### Selecting one of the crystals of space group Pmm2 by its mean nearest-neighbour distance

The task is to find, among 11 crystals of space group Pmm2, one with a mean nearest-neighbour distance of 2.06 Å ± 0.03 Å. Candidates are calculated one after another with LDA in VASP 6.6.1. Known values of the mean atomic mass for the candidates are as follows.

| candidate | mean atomic mass (u) |
|---|---|
| Cd4Se3S | 89.8 |
| AlGa3Sb4 | 90.4 |
| In4As3N | 87.3 |
| ZrTi3Si4 | 43.4 |
| NaLaTi2O6 | 35.4 |
| Ag3Sb | 111.3 |
| ZrHfSiGe | 92.6 |
| YBiCl2O2 | 66.8 |
| Si4Ge3Sn | 56.1 |
| NbReWSnS8 | 69.8 |
| Ga4AsN3 | 49.5 |

In earlier results for crystals of space group Pmm2, those with a higher mean atomic mass mostly also had a larger mean nearest-neighbour distance. This trend is used to decide which candidate to try next.

1. The first candidate is NbReWSnS8, with a mean nearest-neighbour distance of 2.43 Å.
2. The result lies above the target, which points to a lower mean atomic mass. The next candidate is ZrTi3Si4, with 43.4 u, and it gives 2.58 Å.
3. The rule of thumb fails for ZrTi3Si4, whose result moved away from the target. The mean atomic mass is not all that counts, and further candidates are tried. Because the last result exceeds the target, NaLaTi2O6 is taken next for its lower mean atomic mass of 35.4 u. Its result is 2.06 Å.

This value satisfies the tolerance, and the search among the crystals stops with this one.